**Finding the strain along [0001] under uniaxial stress that gives Zr4WC5 (R-3m) a set uniaxial stress**

Task: find the strain along [0001] under uniaxial stress at which Zr4WC5 (R-3m) has a uniaxial stress of -13.744 GPa ± 1.000 GPa, using MACE-MPA-0 in MACE 0.3.16. The available settings are -3, -1.5, +1.5 and +3 %, and no others.

Starting point: +1.5 %, giving 6.567 GPa. The value so far is too high. Since more stretching needs more tensile stress, the next setting is -1.5 %, which gives -6.893 GPa. A straight line through the last two results points to roughly -3.0 %. We take -3 %, the nearest setting available, and get -13.525 GPa. The result is close enough to -13.744 GPa, and the search ends here.